We want a crystal with an elastic constant C12 of 38.29 GPa, within 7.00 GPa, from a list of 14 crystals of two elements. Method: PET-OMat-S, program: UPET, one candidate per run. Earlier calculations give the volume per atom for all candidates, collected in this table.

```
candidate     structure  volume per atom (Å³)
TiB2             P6/mmm                  8.57
TiNi3        Cu3Au type                 11.67
TaN               P-62m                 11.56
Al4Te3             R-3m                 24.79
NiPt3        Cu3Au type                 14.52
Tl4C3              R-3m                 19.92
WB2              P6/mmm                  8.92
GaNi          CsCl type                 12.35
Mg2Ge      antifluorite                 21.96
Y3Pt4               R-3                 20.77
Al2Mo      antifluorite                 18.69
SiBi7             Pm-3m                 33.32
SiGe             P6_3mc                 21.95
CaTe        zinc blende                 45.01
```

The choice is guided by earlier results for crystals of two elements, where a larger volume per atom mostly came with a lower elastic constant C12. First candidate: Y3Pt4, with an elastic constant C12 of 93.53 GPa. Since the value exceeds the target, the next candidate is Al4Te3, whose volume per atom is larger at 24.79 Å³. Its result is 21.92 GPa. Linear estimate: a volume per atom of about 23.87 Å³. The nearest remaining candidate is Mg2Ge at 21.96 Å³, which gives 24.51 GPa. Too low, so we chose SiGe, with a smaller volume per atom of 21.95 Å³. It gives 42.22 GPa. This one fits 38.29 GPa within the tolerance, so the search ends here after four runs.